## Worked solution: matching the band gap of BN (P6_3/mmc) by choice of biaxial strain in the (0001) plane

Problem: at which biaxial strain in the (0001) plane does the band gap of BN (P6_3/mmc) reach 3.60 eV, within 0.01 eV? I answer this with TPSS calculations in VASP. The structures used here had already been relaxed with rev-vdW-DF2. For the calculations, I am limited to -1, -0.5, 0, +0.5 and +1 %.

I start at 0 %, which gives 3.64 eV. The value is above the target. To learn which direction lowers it, I run a second point at -1 % and get 3.72 eV. From the last two points, a straight line gives roughly +0.50 %. The closest setting I can use is +0.5 %, and it gives 3.60 eV. This satisfies the tolerance, so no further run is needed.